## Matching a required effective electron mass within crystals that contain titanium

To find an effective electron mass of 0.79 mₑ within 0.01 mₑ among 8 crystals that contain titanium, the candidates are calculated one by one with HSE06 in the unnamed plane-wave code. Earlier calculations provide the band gap for all candidates. These values are collected below.

\begin{tabular}{lrr}
\hline
candidate & structure & band gap (eV) \\
\hline
Ba2CaTi4PbO12 & Fmm2 & 3.69 \\
BaTiO3 & R3m & 4.11 \\
SrTiO3 & R3m & 3.56 \\
BaSrTi2O6 & R3m & 3.84 \\
BaTiAl2O6 & R32 & 3.00 \\
BaCaTi2O6 & Pmm2 & 3.77 \\
BaTi2PbO6 & Pmm2 & 3.31 \\
TiSiC2 & P-4m2 & 1.64 \\
\hline
\end{tabular}

Earlier results for crystals that contain titanium show that those with a larger band gap mostly have a larger effective electron mass. This guides the choice of candidates. The calculation for SrTiO3, taken first, yields 0.69 mₑ. Too low a value calls for a larger band gap, so BaSrTi2O6 (3.84 eV) follows. It gives 0.93 mₑ. The last two results, joined by a straight line, point to a band gap of about 3.68 eV. Ba2CaTi4PbO12, with 3.69 eV, is the closest remaining candidate and gives 0.79 mₑ. This crystal matches the target 0.79 mₑ, so the search stops here after three runs.